A search was undertaken among 14 crystals that contain gallium for an elastic constant C11 of 273.1 GPa, within 10.0 GPa. Candidates are treated individually, with SevenNet-0+D3(BJ) in SevenNet 0.13.0.

Earlier calculations provide the mean nearest-neighbour distance for every candidate, as set out in the following table.

| candidate | mean nearest-neighbour distance (Å) |
|---|---|
| Al2GaIn4P7 (R3m) | 2.4305 |
| Ga2TeSe (P-6m2) | 2.5008 |
| LaGa2BiO6 (R3) | 2.0565 |
| ScGa2InO6 (R3) | 1.9871 |
| Ga3InS4 (P3m1) | 2.3917 |
| ScAl2GaO6 (R3) | 1.9022 |
| GaInO3 (R-3) | 1.9972 |
| ScGa2BiO6 (R3) | 2.0076 |
| Y2AlGaO6 (R3) | 1.9757 |
| GaInS2 (P-6m2) | 2.4436 |
| GaInAs2 (R3m) | 2.5111 |
| AlGa3In2P6 (P3m1) | 2.3873 |
| GaInS2 (R3m) | 2.4395 |
| AlGaIn2O6 (P-6m2) | 1.9733 |

Earlier results for crystals that contain gallium show that those with a larger mean nearest-neighbour distance mostly have a lower elastic constant C11, and this guides the choice of candidates.

1. The first candidate is Y2AlGaO6, whose elastic constant C11 comes out as 318.3 GPa.
2. Since the value exceeds the target, the next candidate was chosen with a larger mean nearest-neighbour distance. This is LaGa2BiO6, at 2.0565 Å, and the result was 259.1 GPa.
3. The last two results, taken on a straight line, point to a mean nearest-neighbour distance of approximately 2.0374 Å. This is best matched among the remaining crystals by ScGa2BiO6, with 2.0076 Å. The result was 271.6 GPa.

This identifies the crystal sought, and no further candidates need to be examined.